# Adjusting pressure to reach a set lattice parameter a for TiSi2 (Fddd)

Calculations with PBEsol in VASP are used to find the pressure at which the lattice parameter a of TiSi2 (Fddd) equals 4.64 Å to within 0.01 Å. Only 0, 4, 8, 12 and 16 GPa are available as settings for the runs.

The first run, at 16 GPa, gives 4.62 Å. The result so far is too low, and pressure usually shortens the lattice parameters. On that basis the search continues with 8 GPa, which returns 4.68 Å. By a linear estimate the target lies at about 13.3 GPa. The nearest setting, 12 GPa, is run next and gives 4.65 Å. This is within tolerance of the target, and the search ends.

The following table records each of the runs above in the sequence in which they were made.

```
pressure (GPa)  a (Å)
16               4.62
8                4.68
12               4.65
```